Among 11 films with (110) faces, find one with a minimum direct gap of 0.738 eV to within 0.100 eV. Each candidate needs its own PBEsol calculation in the unnamed code. We start from known values. Earlier calculations give the mean nearest-neighbour distance listed here for each candidate.

\begin{tabular}{lrrr}
\hline
candidate & crystal structure & film & mean nearest-neighbour distance (Å) \\
\hline
MoSnO4(110) & I4\_1md & 4.7 Å & 1.8498 \\
GaAlN2(110) & P4/mmm & 8.3 Å & 2.0415 \\
GaP(110) & zinc blende & 13.5 Å & 2.3386 \\
Pb2SeS(110) & P4mm & 18.4 Å & 2.8240 \\
SnO2(110) & Pbcn & 11.0 Å & 2.0222 \\
ScN(110) & zinc blende & 10.3 Å & 2.0464 \\
Al3P2N(110) & – & 12 Å, N at the surface & 2.1394 \\
Lu2Si2O7(110) & C2/m & 5.3 Å & 1.7256 \\
NaPN2(110) & I-42d & 10.5 Å & 1.8040 \\
Ba3ZnN2O(110) & P4/mmm & 5.7 Å & 2.2179 \\
Cu2SiS3(110) & Cmc2\_1 & 5.4 Å & 2.1427 \\
\hline
\end{tabular}

We use a rule from earlier results for films with (110) faces. A larger mean nearest-neighbour distance usually comes with a smaller minimum direct gap. This guides the choice.

The first candidate is Cu2SiS3(110). Its minimum direct gap comes out at 1.147 eV. Too high. The next candidate should have a larger mean nearest-neighbour distance. We take Ba3ZnN2O(110) (2.2179 Å), which gives 0.707 eV. So this crystal is the one sought. We stop here.